Targeting a specified density in AlGa2N3 (P3m1) through control of biaxial strain in the (0001) plane

Calculations with MACE-MPA-0, performed in MACE, are used to determine the biaxial strain in the (0001) plane at which the density of AlGa2N3 (P3m1) equals 5.129 g/cm³ to within 0.006 g/cm³. Calculations are available only at the following settings: -1.5, -1, -0.5 and 0 %.

A first calculation is made at 0 % and returns 5.083 g/cm³. The result up to this point is too low. Given that stretching a crystal usually lowers its density, the setting -1 % is examined next. It gives 5.167 g/cm³. The last two results, joined by a straight line, point to about -0.55 %. Calculation at the nearest available setting, -0.5 %, returns 5.125 g/cm³. The result lies within the tolerance, so the search is concluded.